### Finding the thickness of a film with (110) faces that gives GaSb (zinc blende) a chosen minimum direct gap

At which thickness of a film with (110) faces does the minimum direct gap of GaSb (zinc blende) reach 1.737 eV, within 0.030 eV? Calculations with HSE06 in VASP 6.6.1 answer this. All structures used here had first been relaxed with PBEsol. Only the settings 4.3, 8.6, 13 and 17.3 Å are available for runs.

The result of the first run, at 4.3 Å, is 1.966 eV. The search began at the edge of the available settings, where the result came out too high. This leaves one direction open, and the run with 8.6 Å gives 1.725 eV. This is within the tolerance of the target, so the search ends after two runs.